Which strain along [100] under uniaxial stress gives the target volume per atom for AlGaCu2Se4 (I-4)

I searched for the strain along [100] under uniaxial stress that gave AlGaCu2Se4 (I-4) a volume per atom of 21.636 Å³ within 0.010 Å³, calculating each setting with PBEsol in GPAW. Runs were possible at -1.5, 0, +1.5 and +3 % and at no other settings.

Starting at 0 %, I got 21.561 Å³. With the result too low, I used the fact that stretching a crystal usually gives it more volume to pick the side of the next step. +1.5 % gave 21.639 Å³. Since that was close enough to 21.636 Å³, no further runs were needed.